Among 13 crystals of space group P-4m2, we search for one whose density is 2.10 g/cm³ within 0.30 g/cm³. The candidates are calculated one by one with PBE, using VASP 6.6.1.

Each candidate's mean atomic mass is already available and is shown in the table.

```
candidate	mean atomic mass (u)
Sc3SbP2	53
BSi2N	20
Mg3CdTe4	87
CaSi3N2	25
GaB3As4	50
MgSnSb2	97
Cd4Se	106
DyW2	177
Zn2SeS	60
In2SbAs	107
Mg2O	22
Li	7
TaMnN2	66
```

Earlier results for crystals of space group P-4m2 show that those with a higher mean atomic mass mostly also have a higher density. We used this to guide the choice of candidates.

First we calculate Mg3CdTe4 and obtain 4.14 g/cm³.

Too high, so we move to a lower mean atomic mass. The candidate Sc3SbP2 has 53 u and gives 4.45 g/cm³.

With Sc3SbP2 the value went the wrong way, contrary to the rule of thumb. This shows that the mean atomic mass alone does not decide the result, and the search goes on. To bring the value down, we take Mg2O, which has a lower mean atomic mass (22 u). This gives 2.19 g/cm³.

This crystal is the one the search was after. Finding it took three runs in total.